Target: a lattice parameter c of 17.5309 Å for HfS2 (R-3m), within 0.0090 Å. The setting to vary is the share of Hf replaced by Zr. All runs use SevenNet-l3i5+D3(BJ) in SevenNet 0.13.0. Settings are fixed in advance. They are 0, 25, 50 and 75 %, and runs are possible at these only.

The first run is at 50 %. It gives 17.5490 Å. The value is above the target. One run does not show which way to go. So a second run is made at 0 %, giving 17.6297 Å. The value moved away from the target. So the search turns round, to 75 %. The result is 17.5032 Å. Settings 50 % and 75 % are adjacent. One result lies above 17.5309 Å and the other below. Neither falls within the tolerance. The search stops here. The nearest result is 17.5490 Å, from 50 %. A straight-line estimate for the target is about 60 %.